Target: a mean nearest-neighbour distance of 2.0022 Å for LiAlO2 (R-3m), within 0.0040 Å. Calculations with MACE-MPA-0 in MACE 0.3.16 search over share of Al replaced by Ga. Runs can be made at 0, 33.3, 66.7 and 100 % and at no other settings.

Run one: 100 %, with 2.0547 Å.

The first run used the extreme setting and gave a value that is too high, so only settings on one side remain. The next is 66.7 %, which gives 2.0002 Å.

The result lies within tolerance, and the search is complete after two runs.